### Finding the biaxial strain in the (110) plane that gives Na2O (antifluorite) a target band gap

For Na2O (antifluorite), we search for the biaxial strain in the (110) plane that gives a band gap of 3.976 eV within 0.010 eV, using G0W0@LDA in ABINIT. The calculations start from structures already relaxed with PBEsol. For this question, the data set offers runs at 0, +0.8, +1.6 and +2.4 % and nowhere else.

The first run, at 0 %, gives 4.068 eV. A value that is too high at the outermost setting leaves only one direction open. The search therefore tries +1.6 % next and obtains 3.887 eV. Drawing a straight line through the last two results, we expect the target at about +0.81 %. The run at +0.8 %, the nearest option, yields 3.981 eV. That matches the target of 3.976 eV within the tolerance, and the search ends after three runs.